**Tuning the minimum direct gap of HfSe2 (CdI2 type) by shear strain between [11-20] and [1-100]**

For HfSe2 (CdI2 type), the shear strain between [11-20] and [1-100] giving a minimum direct gap of 1.44 eV, within 0.01 eV, is located through rev-vdW-DF2 calculations in Quantum ESPRESSO 7.5. Calculations can be set up at 0, +1.12, +2.25 and +3.38 % and at no other settings.

Run 1 is at +2.25 %: 1.28 eV.

The value is below target. To find the direction, the next run is at 0 %: 1.44 eV. With this result inside the tolerance, the search ends. It took two runs.